## Target formation energy within crystals that contain silver

This search covers 10 crystals that contain silver. It seeks a formation energy of -2.47 eV/atom (tolerance 0.06 eV/atom) and calculates it with PBE+U in VASP 6.6.1 for one candidate at a time.

The table gives the known mean atomic mass for every candidate.

```json
[
  {"candidate": "NaFeAg2O3", "structure": "P4_2/mnm", "mean atomic mass (u)": 49},
  {"candidate": "Li5CrAg3O6", "structure": "P6_3cm", "mean atomic mass (u)": 34},
  {"candidate": "Co2Ag2O3", "structure": "P2_1/c", "mean atomic mass (u)": 55},
  {"candidate": "MnCr2Ag2O7", "structure": "P-42_1m", "mean atomic mass (u)": 41},
  {"candidate": "V2Ag3SbO6", "structure": "C2/m", "mean atomic mass (u)": 54},
  {"candidate": "Cr8Ag5O16", "structure": "P-1", "mean atomic mass (u)": 42},
  {"candidate": "LiCrAgF6", "structure": "P-31c", "mean atomic mass (u)": 31},
  {"candidate": "MnCoAg2F7", "structure": "Imma", "mean atomic mass (u)": 42},
  {"candidate": "VAg2F5", "structure": "C2/c", "mean atomic mass (u)": 45},
  {"candidate": "Li2CrAgF6", "structure": "P2_1/c", "mean atomic mass (u)": 29}
]
```

Earlier results show a pattern for crystals that contain silver. Those with a higher mean atomic mass mostly also have a higher formation energy, which guides the next pick.

For Co2Ag2O3, the first candidate, the result is -0.76 eV/atom. The result exceeds the target, so the search moves to a lower mean atomic mass: LiCrAgF6 (31 u) yields -2.48 eV/atom. With this result the search is complete: this crystal meets -2.47 eV/atom.